Screening crystals of space group R3 for a chosen formation energy

Which of these 11 crystals of space group R3 has a formation energy of −1.9330 eV/atom? We accept anything within 0.0900 eV/atom and check candidates one by one with r2SCAN calculations in VASP 6.6.1.

Each candidate's volume per atom is already known from earlier calculations, and the table collects them:

| candidate | volume per atom (Å³) |
|---|---|
| Al3Pd4Sn | 15.416 |
| MgZrCdGeO6 | 11.184 |
| Ir3RuSi3Ge | 13.492 |
| ScAlSnPbO6 | 12.051 |
| Zr6CN3 | 14.717 |
| Ta3Nb3AlPt | 17.305 |
| GaIn3O6 | 11.961 |
| Ge4P7N | 16.570 |
| Mg3Al2S6 | 22.929 |
| AlIn3S6 | 20.919 |
| InCuGeSnO6 | 11.528 |

For crystals of space group R3, earlier results suggest that a larger volume per atom mostly goes with a higher formation energy. That tells us which candidate to try.

1. First up is MgZrCdGeO6, with a formation energy of −2.5246 eV/atom.
2. With the value below the target, Ir3RuSi3Ge is tried next for its larger volume per atom of 13.492 Å³. The result is −0.4454 eV/atom.
3. From the last two results, a straight line says we need a volume per atom of roughly 11.841 Å³. Among the remaining crystals, GaIn3O6 is nearest with 11.961 Å³. Its result is −1.8958 eV/atom.

This is the one, so we stop the search here.